Which of 11 crystals of space group P3m1 has an elastic constant C33 of 82.8 GPa, within 10.0 GPa? We answer this by calculating candidates one by one with PET-OMat-S in UPET. Earlier calculations provide the volume per atom of each candidate, and we list these values here.

| candidate | volume per atom (Å³) |
|---|---|
| Al2GaSbP2 | 23.567 |
| CuAuI2 | 31.182 |
| ZrHf3Nb2N6 | 11.542 |
| Si14GeC | 19.335 |
| Mg2Zn4Te3S3 | 25.877 |
| InAlSb2 | 33.281 |
| Ga3In3Sb2As4 | 28.886 |
| Ta3NbN2 | 13.626 |
| Nb2Cr2SiC3 | 11.273 |
| Ga8P3N5 | 14.830 |
| TiCoNiSi6 | 14.218 |

Earlier results help here. Among crystals of space group P3m1, those whose volume per atom is larger mostly have an elastic constant C33 that is lower, and this guides the choice.

Starting with Ga8P3N5, we obtain 242.8 GPa. The value lies above the target, so the next candidate should have a larger volume per atom. We choose Mg2Zn4Te3S3 (25.877 Å³) and obtain 87.9 GPa. It matches the target of 82.8 GPa, and the search stops with this crystal.